For GaIn3Se2S2 (R3m) we are looking for the biaxial strain in the (0001) plane that gives a density of 4.88 g/cm³, with a tolerance of 0.01 g/cm³. The calculations use MACE-MPA-0+D3(BJ) in MACE 0.3.16. The settings we can run are 0, +1, +2 and +3 %, and those are the only ones available to us.

At +1 %, our first calculation comes out at 4.80 g/cm³. Here the physics tells us where to go: stretching a crystal usually lowers its density. Our value is too low, so we step to 0 % and get 4.88 g/cm³. That is within the tolerance, and the search stops after two runs.